## Finding the right share of Ge replaced by Sn for a chosen mean nearest-neighbour distance in Si5Ge3C4 (Pm)

The aim is to find the share of Ge replaced by Sn that gives Si5Ge3C4 (Pm) a mean nearest-neighbour distance of 2.00 Å, within 0.01 Å. This is worked out with a series of calculations using r2SCAN in VASP. Results can be obtained for 0, 33.3, 66.7 and 100 % and nothing in between.

At 0 %, the first calculation comes out at 1.93 Å. The opening run sat at one end of the range of settings, and its value was too low. With only one direction left to explore, we move to 33.3 %, which produces 1.95 Å. The step was in the right direction but too short, so we go on to 66.7 % and get 1.98 Å. A straight line through the last two runs reaches the target at about 89 %. The nearest available setting is 100 %, which gives 2.00 Å. This meets the target of 2.00 Å within the tolerance, so no further runs are needed. In all, the search took four runs.